Which of 9 crystals of space group Cmcm comes to a volume per atom of 11.69 Å³, within 0.40 Å³, was determined through successive LDA calculations in CP2K 2026.2, one candidate per run. For all candidates, the mean atomic mass is known beforehand, as shown below.

```
candidate,mean atomic mass (u)
Al2O3,20
ZrAl,59
NiP,45
ZrH4,19
B2SbP3,39
AlNi,43
AgSb,115
NiSnH3,36
CrNiO4,29
```

In earlier results for crystals of space group Cmcm, the mean atomic mass and the volume per atom mostly rise together, and this relation guided which candidate came next.

The search begins with ZrH4, which gives 9.19 Å³. Since the value falls short of the target, the next candidate is NiSnH3, whose mean atomic mass is higher at 36 u. Its result is 10.66 Å³. Drawing a straight line through the last two points suggests a mean atomic mass of roughly 48 u, and NiP, at 45 u, is the closest candidate left. Its value is 11.47 Å³. This crystal is therefore the one that was sought, and the search ended there.